### Picking out a crystal with the right formation energy from crystals that contain sulfur

The task is to pick, from 12 crystals that contain sulfur, a crystal whose formation energy is −0.68 eV/atom, give or take 0.03 eV/atom. Each candidate is calculated in turn with LDA, using SIESTA. Before we begin, it helps to look at the volume per atom of each candidate. The values come from earlier calculations and are shown below.

```
candidate,structure,volume per atom (Å³)
Hg4TeSe2S,P3m1,28.761
Mo4Se5S3,P3m1,18.501
MgCu2SiS4,I-42m,18.048
ScSbTe2S,R3m,26.199
HfSn2S6,P-3m1,21.447
WS2,P6_3/mmc,16.953
ReMo2SeS5,Cm,17.133
Li2S,P6_3/mmc,15.052
ZnPb5Se2S4,Amm2,24.550
Zn5SeS4,I-4m2,19.580
HfNb3S4O4,Cmmm,15.157
InS,Pnnm,22.158
```

Earlier results for crystals that contain sulfur show that those with a larger volume per atom mostly have a higher formation energy as well. We can use this to guide our choice among the candidates.

Our first choice is Mo4Se5S3, and the calculation gives −0.91 eV/atom. Too low. So the next pick has a larger volume per atom. HfSn2S6, with 21.447 Å³, gives −0.95 eV/atom. This is further from the target than before, which the rule of thumb did not predict for HfSn2S6. Clearly, other things besides the volume per atom play a part. We keep searching. Since the value is too low, a crystal with a larger volume per atom is chosen next. This is InS, with 22.158 Å³, and it gives −0.69 eV/atom. This matches the target of −0.68 eV/atom, so this crystal is the one we were looking for. The search took three runs.